The question was which of 10 iron-doped crystals would give a change in volume per atom of 0.7 %, with a tolerance of 0.1 %. Candidates were calculated one after the other with PET-OMat-S in UPET 0.3.1. Earlier calculations had given the distance to the site's neighbours for every candidate. The values were as follows.

```
candidate   crystal structure                      defect  mean distance to neighbours (Å)
Si2Ge3Sn                 P3m1  Fe-doped, cell of 24 atoms                            2.348
TiTaAl4                  Amm2  Fe-doped, cell of 36 atoms                            2.792
Co3Ni2Si10               C2/m  Fe-doped, cell of 30 atoms                            2.309
LiPd2Sn               Heusler  Fe-doped, cell of 32 atoms                            2.719
TiPt3              Cu3Au type  Fe-doped, cell of 32 atoms                            2.733
V3Pt                    Pm-3n  Fe-doped, cell of 32 atoms                            2.612
Li2CrF6              P4_2/mnm  Fe-doped, cell of 36 atoms                            1.936
LiTaO3                    R3c  Fe-doped, cell of 40 atoms                            2.183
LaZnNi                  P-62m  Fe-doped, cell of 27 atoms                            2.588
Al4Co2NiIr             P4/mmm  Fe-doped, cell of 32 atoms                            2.660
```

Earlier results for iron-doped crystals showed that those with a larger distance to the site's neighbours mostly had a smaller change in volume per atom, and this guided the choice of candidates.

First, Fe-doped Si2Ge3Sn was calculated, giving a change in volume per atom of −3.8 %.

The result was below the target, and we moved to a smaller distance to the site's neighbours with Fe-doped Li2CrF6 (1.936 Å), which gave 0.6 %.

This was the crystal in question, found after two runs.